Runs with PET-OMat-S in UPET are used to find the biaxial strain in the (001) plane at which CaWO4 (I4_1/a) reaches a density of 6.093 g/cm³. A deviation of up to 0.010 g/cm³ is accepted. We can run at -3, -2, -1 and 0 %. No other settings are possible.

We start at -1 %. The result is 5.946 g/cm³.

So far the result is too low. Since stretching a crystal usually lowers its density, the next run uses -3 %. The result is 6.090 g/cm³. The result lies within the tolerance. No further runs are needed.